## Search over biaxial strain in the (0001) plane for a target reflectance at 589 nm of P (R-3m)

The aim is to find the biaxial strain in the (0001) plane at which P (R-3m) has a reflectance at 589 nm of 60.8 %, within 0.1 %. Each run is an r2SCAN+D3(BJ) calculation in VASP. No settings other than -3, -2, -1 and 0 % can be run.

The first run, at −1 %, gives 60.4 %. Too low. To find the direction, a second run follows at 0 %, giving 60.8 %. This matches the target within tolerance. Two runs in total.